## Picking out one of the crystals of space group F-43m that contain platinum by its minimum optical phonon frequency

The question is which of 13 crystals of space group F-43m that contain platinum has a minimum optical phonon frequency of 113.4 cm⁻¹, within 0.9 cm⁻¹. We calculate the minimum optical phonon frequency with PET-OMAD-S in UPET, one candidate at a time. The table below lists the mean nearest-neighbour distance for every candidate, taken from earlier calculations.

| candidate | mean nearest-neighbour distance (Å) |
|---|---|
| LiGaAuPt | 2.68 |
| LiGaAgPt | 2.68 |
| Li2CdPt | 2.73 |
| Li2GaPt | 2.59 |
| Li2InPt | 2.73 |
| MgGaAgPt | 2.74 |
| TiAgPtRu | 2.69 |
| GaAgPtRu | 2.67 |
| ZnPt2Sn | 2.76 |
| LiZnPtSn | 2.72 |
| TaAgPtRu | 2.72 |
| LiMgPtSn | 2.78 |
| LiAgPtSn | 2.77 |

So for crystals of space group F-43m that contain platinum, the earlier results suggest a rule: when the mean nearest-neighbour distance is larger, the minimum optical phonon frequency is mostly lower. We use that to pick candidates. So we try GaAgPtRu first, and the minimum optical phonon frequency is 133.3 cm⁻¹. Since that's too high, we look for a larger mean nearest-neighbour distance. For MgGaAgPt the mean nearest-neighbour distance is 2.74 Å, and the result is 113.9 cm⁻¹. So this crystal is the match, and the search ends after two runs.